This part of the work searches over biaxial strain in the (001) plane for ScAl2GaN4 (P-42m) until its strain normal to the plane matches 0.81 % to within 0.20 %, using PBE calculations in GPAW. Runs are only possible at -1.6, -0.8, +0.8 and +1.6 %.

First up is the run at −1.6 %, which gives 1.86 %.

So far the result is too high. Since a crystal that is stretched in a plane usually gets thinner across it, we moved to −0.8 % next, and that gave 0.94 %. This meets the target of 0.81 % within the tolerance, and the search is finished.